Which value of the biaxial strain in the (0001) plane gives In3Au2Sb (R3m) the required mean nearest-neighbour distance

Here is a search problem. For In3Au2Sb (R3m), at which biaxial strain in the (0001) plane does the mean nearest-neighbour distance come to 2.8262 Å within 0.0020 Å? The runs use PET-OMAD-S in UPET 0.3.1. Only the settings -2.25, -1.5, -0.75 and 0 % are open to us, so we work with these.

As a starting point we take 0 %, which gives 2.8376 Å. The value so far is too high. Since stretching a crystal usually moves its atoms apart, the next setting should be -0.75 %. It gives 2.8375 Å. That step helped but fell short. Going on to -1.5 % gives 2.8303 Å. The last two runs define a straight line that meets the target at around -1.93 %. At -2.25 %, the closest setting, we get 2.8203 Å. No setting meets the target. The neighbouring settings -2.25 % and -1.5 % give results on either side of 2.8262 Å, yet both miss the tolerance. Of the two, -1.5 % comes closest with 2.8303 Å. Drawing a straight line between them, we would expect the target at about -1.81 %.